For BiPO4 (Cmcm), the pressure was sought at which the calculated lattice parameter c equals 7.0413 Å within 0.0100 Å. All runs used PET-OMAD-S in UPET. Only the settings 0, 3, 6 and 12 GPa were accessible in the calculations.

The search begins at 0 GPa, where the result is 7.2001 Å.

The value obtained so far is too high. Since pressure usually shortens the lattice parameters, the next run uses 6 GPa, which gives 7.0457 Å.

That is close enough to 7.0413 Å, and the search concludes after two runs.